**Finding a crystal with a chosen maximum zone-centre phonon frequency without LO shift among crystals that contain zinc**

The task is to find, among 9 crystals that contain zinc, a crystal with a maximum zone-centre phonon frequency without LO shift of 600.42 cm⁻¹ to within 20.00 cm⁻¹. Each candidate is calculated in turn with PBE in VASP.

For each candidate, the volume per atom has already been calculated, and these values are collected in the following table.

```
candidate                  volume per atom (Å³)
ZnCd2Te3 (Cm)                              33.9
ZnBeO2 (P3m1)                               9.6
CaZn3S4 (Amm2)                             23.8
TaZnO3 (cubic perovskite)                  12.7
Ba2ZnSO6 (Fm-3m)                           12.5
Ta2ZnGe (Pmmm)                             16.5
LaZnPO (P4/nmm)                            18.3
Mg3Zn2CdS6 (P3m1)                          22.6
ZnCd3N (Pm-3m)                             19.9
```

Since earlier results for crystals that contain zinc show a larger volume per atom mostly accompanying a lower maximum zone-centre phonon frequency without LO shift, the search among them relied on this tendency.

1. The search starts with Mg3Zn2CdS6, for which the maximum zone-centre phonon frequency without LO shift is 393.54 cm⁻¹.
2. The value falls short of the target, so the next candidate has a smaller volume per atom. This is TaZnO3, with 12.7 Å³, and it gives 519.64 cm⁻¹.
3. The result is below the target, so ZnBeO2, with a smaller volume per atom of 9.6 Å³, is calculated next and gives 820.87 cm⁻¹.
4. The straight line through the last two points reaches the target at a volume per atom near 11.9 Å³, and Ba2ZnSO6, whose volume per atom of 12.5 Å³ is closest among those left, yields 605.76 cm⁻¹.

That places it within the tolerance, and the search concludes after four runs.